At which biaxial strain in the (111) plane does the band gap of ZnTe (zinc blende) reach 0.94 eV, within 0.02 eV? We answer this with WC calculations in FLEUR MaX-R8.1. Before these calculations, the structures had been relaxed with a different method, r2SCAN. Keep in mind that runs can be done at 0, +0.75, +1.5 and +2.25 % and nowhere in between.

A first run at 0 % gives 1.10 eV.
The first result, taken at an end of the range, was too high. That leaves settings on one side only, so we go on with +1.5 %, which yields 0.91 eV.
Since the target falls between the runs at 0 % and +1.5 %, the next run is at +0.75 %, in between: 1.00 eV.
The target of 0.94 eV lies between the results for +0.75 % and +1.5 %, yet both miss the tolerance. We therefore report +1.5 %, the closer one, with 0.91 eV. Drawing a line between the two results, we would reach the target near +1.25 %.

The table below lists all runs described above, in the order in which they were made.

```
strain (%),band gap (eV)
0,1.10
1.5,0.91
0.75,1.00
```